Selecting films that contain sulfur by ionisation energy

Target: an ionisation energy of 5.4 eV (within 0.1 eV) among 12 films that contain sulfur. Candidates are calculated one at a time with PBE using GPAW. Earlier calculations provide the mean nearest-neighbour distance for all candidates, as shown here.

```
candidate,crystal structure,film,mean nearest-neighbour distance (Å)
CuAgS(010),Cmcm,13.7 Å,2.2990
Ga2SeS2(100),Imm2,3.7 Å,2.2616
CdSbS2Cl(001),Pnma,19.2 Å,2.5350
BaAg2SnS4(001),I222,4.2 Å,2.5225
Ge5S2O8(001),–,"9 Å, S at the surface",1.8171
LiScS2(11-20),R-3m,3.7 Å,2.3976
Pb5Se2S3(010),Immm,9.2 Å,2.9418
NaBiS2(11-20),R-3m,6.1 Å,2.7876
VS(100),Pnma,5.8 Å,2.3024
Ga2CS(11-20),R3m,5.3 Å,2.0774
In2SeS(100),Pmn2_1,6.1 Å,2.5020
SrPbS2(001),–,"12 Å, Pb at the surface",2.8647
```

Among films that contain sulfur, a larger mean nearest-neighbour distance has mostly gone with a lower ionisation energy in earlier results. The choice of the next candidate relies on this, within films that contain sulfur only.

1. First candidate: Pb5Se2S3(010), giving 4.5 eV.
2. This is too low, so a crystal with a smaller mean nearest-neighbour distance is next: CdSbS2Cl(001), with 2.5350 Å. It gives 5.4 eV.

With this result the crystal meets the target of 5.4 eV, after two runs in all.